To find the biaxial strain in its plane that gives GeSe (single layer) a mean nearest-neighbour distance of 2.508 Å (within 0.001 Å), we ran a series of PBEsol calculations in VASP 6.6.1. Only the settings -2, -1, 0, +1 and +2 % can be used here, so any value in between has to be judged from these runs.

We start at +1 %. This gives 2.501 Å. The value is below the target. With only one point we cannot tell the direction, so we try +2 %, which gives 2.498 Å. Drawing a straight line through the last two results, the target falls at about −1.3 %. The nearest setting we can use is −1 %. It gives 2.505 Å. The last two runs suggest, by a straight line, a setting of about −2.3 %. At −2 %, the closest available, the result is 2.508 Å. This is acceptably close to the target of 2.508 Å, so the search is complete.